The question is this. At which pressure does the density of YAlO3 (R32) reach 4.849 g/cm³, within 0.010 g/cm³? We answer it with calculations using MACE-MPA-0 in MACE 0.3.16. The available settings are limited to 0, 2, 4, 6 and 8 GPa. Other settings cannot be computed.

A first calculation at 2 GPa gives 4.697 g/cm³.

Here the result is too low. Since pressure raises the density, we can tell where to look rather than guess. The next run uses 6 GPa, and it yields 4.798 g/cm³.

Following the straight line through the last two runs leads to about 8.0 GPa. So the next run is at 8 GPa, which yields 4.846 g/cm³.

The run at 8 GPa gives 4.846 g/cm³, which is close enough to 4.849 g/cm³. The search ends after three runs.

All runs mentioned above are shown in the table below. Their order follows the order of the work.

| pressure (GPa) | density (g/cm³) |
|---|---|
| 2 | 4.697 |
| 6 | 4.798 |
| 8 | 4.846 |